In search of the right biaxial strain in the (0001) plane: the strain normal to the plane of ZnCd2HgS4 (P3m1)

At which biaxial strain in the (0001) plane does the strain normal to the plane of ZnCd2HgS4 (P3m1) come to −1.34 %, within 0.10 %? I tried to answer this with r2SCAN calculations in GPAW 26.7.0. The settings available to me were limited to -1.6, -0.8, +0.8 and +1.6 %.

The first calculation, at −1.6 %, comes out at 1.32 %.

So far the value was too high. It is well established that a crystal that is stretched in a plane usually gets thinner across it, so the next setting to try was +0.8 %, and it gave −0.67 %.

Drawing a straight line through the last two results, I expect the target near +1.61 %. I ran the closest available setting, +1.6 %, and got −1.33 %.

This falls within the tolerance, and I stopped there.

For completeness, here are all the runs described above, in the order I made them.

```
strain (%)	normal strain (%)
-1.6	1.32
0.8	-0.67
1.6	-1.33
```